Tuning the density of Sc2GaInO6 (P-3m1) by strain along [0001] under uniaxial stress

Sc2GaInO6 (P-3m1), density. Want 4.939 g/cm³, within 0.005 g/cm³. Will scan strain along [0001] under uniaxial stress. PBE calculations in Quantum ESPRESSO 7.5. We can compute at -1.5, -0.75, 0, +0.75 and +1.5 % and at no other settings.

Started at +1.5 %. Result: 4.859 g/cm³.

The result is too low. From physics, stretching a crystal usually lowers its density. So the search goes to 0 %. It gives 4.908 g/cm³.

From a straight line through the last two results: about -0.95 %. Nearest setting, -0.75 %, gives 4.930 g/cm³.

Closer, still short. Further to -1.5 %. Result: 4.954 g/cm³.

-1.5 % and -0.75 % are neighbours, and the target of 4.939 g/cm³ falls between their results. Neither is close enough. The search ends without a match. Best is -0.75 %, at 4.930 g/cm³. Linear interpolation gives about -1.03 % for the target.